### Finding the strain along [1-100] under uniaxial stress that gives CoPdO2 (R-3m) a wanted mean nearest-neighbour distance

We want the mean nearest-neighbour distance of CoPdO2 (R-3m) to be 1.8956 Å, within 0.0009 Å, and vary the strain along [1-100] under uniaxial stress to get there. The calculations use PBEsol in VASP. The available settings are -4.5, -3, -1.5 and 0 %. Runs at other values are not possible.

We start at 0 % and obtain 1.9092 Å. So far the result is too high. From physics we know that stretching a crystal usually moves its atoms apart. Following that, the next run is at -3 %, which gives 1.8962 Å. That is close enough to the target 1.8956 Å, and the search ends after two runs.